**Which share of Cd replaced by Zn brings Cd4TeSe2S (Pmm2) to the wanted formation energy?**

At which share of Cd replaced by Zn does the formation energy of Cd4TeSe2S (Pmm2) come to −0.7039 eV/atom, within 0.0040 eV/atom? We run r2SCAN calculations in VASP 6.6.1 to find out. We restrict the search to 0, 25, 50, 75 and 100 %, since the setup allows runs at these settings only.

Our first run uses 25 % and returns −0.7155 eV/atom. Since the value is too low and one point gives no direction, we make a second run at 75 %. It yields −0.7643 eV/atom. We moved the wrong way. A run on the other side, at 0 %, gives −0.7021 eV/atom. The result matches −0.7039 eV/atom within the tolerance, and the search stops after three runs. By interpolation, the setting for exactly −0.7039 eV/atom is about 3.4 %.